We ask at which share of Se replaced by S the Young's modulus of PtSeO (P3m1) reaches 110.9 GPa, within 0.2 GPa, and answer with rVV10 calculations in the unnamed code. Runs are available at 0, 25, 50, 75 and 100 % and at no other setting.

A first calculation at 75 % gives 115.7 GPa. Too high so far. Lacking a direction from a single run, we calculate at 50 % and obtain 113.1 GPa.

The last two runs define a straight line that hits the target at about 29 %. We calculate at the nearest available setting, 25 %, which gives 111.5 GPa. The last step goes the right way but not far enough, so we continue to 0 %. It gives 110.9 GPa. With this the search reaches 110.9 GPa within the tolerance and stops.

All runs described so far appear below, listed in the order of execution.

| share replaced (%) | Young's modulus (GPa) |
|---|---|
| 75 | 115.7 |
| 50 | 113.1 |
| 25 | 111.5 |
| 0 | 110.9 |